For NiAu2Pd2Pt3 (Fmm2), which biaxial strain in the (010) plane brings the volume per atom to 16.01 Å³? We accept a result within 0.02 Å³. Calculations are done with PBE, using VASP. The setting is limited to a fixed set. It can take 0, +0.75, +1.5 and +2.25 %, and nothing in between.

First run: 0 %. Result: 15.66 Å³. The value so far is too low. Since stretching a crystal usually gives it more volume, the next setting is +0.75 %. It gives 15.79 Å³. The linear estimate from the last two runs is about +2.02 %. We take +2.25 %, the closest available setting. The result is 16.02 Å³. Close enough. The search stops after three runs.